The task is to find the biaxial strain in the (001) plane at which Al2B3N5 (Cm) has a density of 3.16 g/cm³, within 0.01 g/cm³. The runs use PET-OMat-S in UPET 0.3.1. Only the following settings are available: -4.5, -3, -1.5 and 0 %.

Run one is made at 0 % and gives 2.92 g/cm³.

Known from physics: stretching a crystal usually lowers its density. With the current value too low, the search moves to -3 % and obtains 3.08 g/cm³.

From the last two runs, a linear estimate gives about -4.5 %. Of the settings available, -4.5 % is nearest: 3.16 g/cm³.

The search therefore ends here, after three runs, with a result close enough to 3.16 g/cm³.